# Finding a crystal with a chosen formation energy among crystals of space group Pm

Among 10 crystals of space group Pm, we want the one that reaches a formation energy of −1.766 eV/atom, within 0.080 eV/atom. We compute the formation energy with PBEsol in Quantum ESPRESSO, one crystal after another.

Earlier calculations already give the volume per atom of each candidate, so we list them here.

| candidate | volume per atom (Å³) |
|---|---|
| Mg2Cd3Hg3O8 | 15.27 |
| Hf2NbWO8 | 11.97 |
| NbVIr2O8 | 10.68 |
| Mg4Te2SeS | 28.46 |
| ZrHfNbGeO8 | 11.24 |
| TaNb3P2N2 | 13.21 |
| CoPtIr2Si4 | 13.65 |
| Ga2InBAs4 | 21.46 |
| NbPt4MoSi6 | 14.76 |
| Mn4S5O3 | 14.15 |

Among crystals of space group Pm, a larger volume per atom mostly goes with a higher formation energy, judging by earlier results. That guides our choice here.

Our first calculation, for Ga2InBAs4, gives a formation energy of −0.045 eV/atom. Too high. We move to a smaller volume per atom and take NbVIr2O8, whose volume per atom is 10.68 Å³. It gives −1.720 eV/atom. That matches what we want, so this crystal is our answer.